Finding a chosen formation energy among crystals of 5 elements

The target is a formation energy of −1.649 eV/atom, within 0.100 eV/atom. There are 12 crystals of 5 elements to choose from. Candidates are calculated one by one, using PBEsol in Quantum ESPRESSO. Each candidate's mean nearest-neighbour distance comes from an earlier calculation. The table gathers these values.

\begin{tabular}{lrr}
\hline
candidate & structure & mean nearest-neighbour distance (Å) \\
\hline
K2InTlSe2O2 & Pmm2 & 2.38 \\
LaY3Ta2Nb2O16 & C2 & 1.96 \\
Cs2CdSeSO6 & R3m & 1.97 \\
Y6Sc4GaInN12 & C2/m & 2.25 \\
AlIn4SbAs5P & Cm & 2.55 \\
Ti2NbVCr2N6 & P3m1 & 2.06 \\
BaSrHfTiO6 & P4mm & 2.14 \\
Ca12Bi2Sb3PO3 & Fmm2 & 2.63 \\
Na2AlH4ClO4 & P4/nmm & 1.39 \\
CsRbInAgBr6 & F-43m & 2.93 \\
LiTaNbAgO6 & R3 & 1.98 \\
K2BaMgP2O8 & P-3m1 & 1.83 \\
\hline
\end{tabular}

For crystals of 5 elements, earlier results link two properties. When the mean nearest-neighbour distance is larger, the formation energy is mostly higher. The search follows this trend.

The first calculation is for CsRbInAgBr6. It gives a formation energy of −1.272 eV/atom. The value is too high. The next crystal, Ca12Bi2Sb3PO3, has a smaller mean nearest-neighbour distance: 2.63 Å. It gives −1.651 eV/atom. That is close enough to −1.649 eV/atom. So this crystal is the answer. It took two runs.